The question was at which thickness of a film with (0001) faces the surface energy of GeO2 (P3_121) would reach 1.72 J/m², within 0.06 J/m², and we answered it with PBEsol+SOC calculations in the unnamed code. Only the settings 5.7, 9.5, 13.3 and 17.1 Å are admissible for the calculations.

We started at 17.1 Å and got 0.60 J/m². That first run, at the outermost setting, gave a value that was too low. Nothing lay past it, so we went the other way to 13.3 Å, and the result was 0.61 J/m². The direction was right but the step was too short. The next run, further on at 9.5 Å, gave 0.62 J/m². The direction was right, but we had not gone far enough. We continued to 5.7 Å, which came out at 1.72 J/m². This was close enough to 1.72 J/m², so no further runs were needed.